Goal: find, among 8 crystals of space group I-42d, one with a maximum zone-centre phonon frequency without LO shift of 254.8 cm⁻¹ (±7.0 cm⁻¹). Each candidate is calculated in turn with r2SCAN+D4 in the unnamed plane-wave code.

Earlier calculations give the volume per atom of each candidate:

| candidate | volume per atom (Å³) |
|---|---|
| LiAlSe2 | 22.9 |
| In2AsP | 26.8 |
| InCuSe2 | 24.3 |
| LiGaSe2 | 23.0 |
| Ga2SiS | 21.3 |
| LiInSe2 | 26.0 |
| AgGaS2 | 21.2 |
| InAgSe2 | 27.7 |

For crystals of space group I-42d, previous calculations show volume per atom and maximum zone-centre phonon frequency without LO shift mostly moving in opposite directions: a larger volume per atom, a lower maximum zone-centre phonon frequency without LO shift. The choice follows from that.

First up: Ga2SiS, giving 416.9 cm⁻¹.

Since the value is too high, the next candidate is In2AsP, whose volume per atom is larger (26.8 Å³). Result: 323.7 cm⁻¹.

Too high. A larger volume per atom should help, so InAgSe2 (27.7 Å³) comes next and yields 210.9 cm⁻¹.

The search stops here with no candidate found. Both the data so far and the guiding rule point to a volume per atom between 26.8 Å³ and 27.7 Å³. No untried crystal has one in that range. The closest after three runs was the value for InAgSe2, 210.9 cm⁻¹.